At which biaxial strain in the (0001) plane does the volume per atom of MoN (NiAs type) come to 10.18 Å³, within 0.01 Å³? Calculations with PBE, carried out in Quantum ESPRESSO 7.5, are used to answer this. A run may be performed at each of the settings 0, +0.5, +1 and +1.5 %, but at no other setting.

The initial calculation at 0 % yields 10.04 Å³. The current value is too low. It is known that stretching a crystal usually gives it more volume, so the search continues with +1 %, which yields 10.18 Å³. The result agrees with the target of 10.18 Å³ within the tolerance, so the search is complete after two runs.